### Matching a target electron affinity within sheets that contain selenium

Among 12 sheets that contain selenium, one with an electron affinity of 4.833 eV is sought. The tolerance is 0.050 eV. Calculations use PBE in Quantum ESPRESSO and cover one candidate per run. The calculations used structures relaxed earlier with PBE+D3(BJ). The band gap of each candidate is known from earlier calculations. The values are listed below.

```
candidate            form  band gap (eV)
WMoSe4           2 layers           1.16
MoSeS            4 layers           0.66
ZrTeSe           2 layers           0.27
Bi2TeSe2         3 layers           0.64
BiSbTeSe2        3 layers           0.49
PtSe2        single layer           1.34
WSe2             3 layers           1.07
HfSeS        single layer           0.78
MnBi2Te2Se2  single layer           0.48
Hf3Te2SeS3   single layer           0.16
InSe             3 layers           0.77
Bi2Se3           2 layers           0.50
```

Guide for the search: earlier results for sheets that contain selenium. In these, the electron affinity is mostly smaller where the band gap is larger.

The first calculation is for MoSeS. The result is 4.663 eV. The result falls short. The search moves to a smaller band gap. The candidate is Bi2Se3, at 0.50 eV. The result is 5.080 eV. Linear estimate: band gap of about 0.59 eV. Nearest remaining candidate: Bi2TeSe2, at 0.64 eV. Result: 4.812 eV. This is the crystal looked for. The search concludes.